### A crystal with the target shear modulus among crystals with the rock-salt structure

The question is which of 13 crystals with the rock-salt structure reaches a shear modulus of 51.1 GPa within 8.0 GPa. Each candidate gets its own AM05 calculation in SIESTA. From earlier calculations I already have the mean nearest-neighbour distance for every candidate, listed below.

| candidate | mean nearest-neighbour distance (Å) |
|---|---|
| YBi | 3.124 |
| NbC | 2.225 |
| KCl | 3.182 |
| TiN | 2.107 |
| BaO | 2.769 |
| YSb | 3.062 |
| ScN | 2.237 |
| NbN | 2.193 |
| TaGe | 2.603 |
| KI | 3.565 |
| SnSb | 3.059 |
| ZrC | 2.334 |
| ZrN | 2.279 |

In earlier results for crystals with the rock-salt structure, the mean nearest-neighbour distance and the shear modulus mostly move in opposite directions, with a larger mean nearest-neighbour distance usually meaning a lower shear modulus. This guides my choice.

For SnSb, the first candidate, I get 29.6 GPa. That is too low, so I take a crystal with a smaller mean nearest-neighbour distance: BaO, with 2.769 Å. It gives 40.9 GPa. Going by a straight line through the last two results, the target lies near a mean nearest-neighbour distance of 2.507 Å. The closest remaining candidate is TaGe, at 2.603 Å, which gives 65.2 GPa. The search did not reach 51.1 GPa. Based on what I have computed and on the rule behind the search, the mean nearest-neighbour distance should be somewhere between 2.603 Å and 2.769 Å. None of the untested candidates lies in that range. My closest result is 40.9 GPa, which I obtained for BaO.